The search covers 13 crystals that contain calcium for a mean nearest-neighbour distance of 2.4660 Å ± 0.0400 Å. Each candidate is calculated separately with AM05 in Quantum ESPRESSO. The candidates, with their known mean atomic mass:

```
candidate           mean atomic mass (u)
Ca4TeSe3 (Pm-3m)                      66
BaCaLi2Bi2 (P-3m1)                   102
CaZrAl2O6 (P4/mmm)                    28
Ca2AuBrO2 (R-3m)                      65
Ca3SnO (Pm-3m)                        51
SrCa (P4/mmm)                         64
CaMgAsI (Pmm2)                        67
BaCaLi2As2 (P-3m1)                    57
CaCdPt2 (Heusler)                    136
CaZn2O3 (I-4m2)                       36
Ca6SiGeO2 (P4/mmm)                    37
CaB6 (Pm-3m)                          15
CaCu2S2 (I4/mmm)                      46
```

The choice is guided by earlier results for crystals that contain calcium: where the mean atomic mass is higher, the mean nearest-neighbour distance is mostly larger as well.

Starting with CaZrAl2O6, the calculated mean nearest-neighbour distance is 1.9716 Å.

BaCaLi2As2 follows, chosen for its higher mean atomic mass of 57 u. Result: 2.8171 Å.

The last two results, joined by a straight line, point to a mean atomic mass of about 45 u. Next is CaCu2S2 (46 u): 2.4886 Å.

This is close enough to 2.4660 Å. The crystal sought has been found after three runs.